For AlCuAsCl (R3m), the biaxial strain in the (0001) plane is varied until the calculated band gap equals 1.607 eV within 0.008 eV. All runs use r2SCAN in VASP 6.6.1. Prior to these calculations, all structures were relaxed with PBEsol. Only the following settings can be evaluated: -2.4, -1.2, 0, +1.2 and +2.4 %.

At 0 %, the initial run gives 1.547 eV. The value is too low, and one run alone does not indicate the direction of change. A second run at +2.4 % gives 1.604 eV. This meets the tolerance, and the search is complete after two runs.